On the density of states near the Fermi level of crystals of the CdI2 type and the search for a target value

We search 10 crystals of the CdI2 type for a density of states near the Fermi level of 1.30 states/eV per atom, allowing a tolerance of 0.03 states/eV per atom. Each candidate is treated individually with Elk at the LDA level. Prior to these calculations, all structures had been relaxed using PBEsol.

Known values of mean atomic mass for the candidates are given below.

```
candidate  mean atomic mass (u)
CaSi2                        32
Ag2Pt                       137
Al2Ga                        41
Cu2Pt                       107
Ta2Nb                       152
NbRe2                       155
PtRu2                       132
BaSi2                        64
Al2Pt                        83
NbMo2                        95
```

Earlier results for crystals of the CdI2 type show that those with a higher mean atomic mass mostly also have a higher density of states near the Fermi level. This tendency guides the choice of candidates.

For the first candidate, Al2Ga, the calculation yields 0.39 states/eV per atom. The result being too low, the search proceeds to Ta2Nb, whose mean atomic mass of 152 u is higher. It returns 1.31 states/eV per atom. This identifies the crystal sought, and no further candidates need to be examined.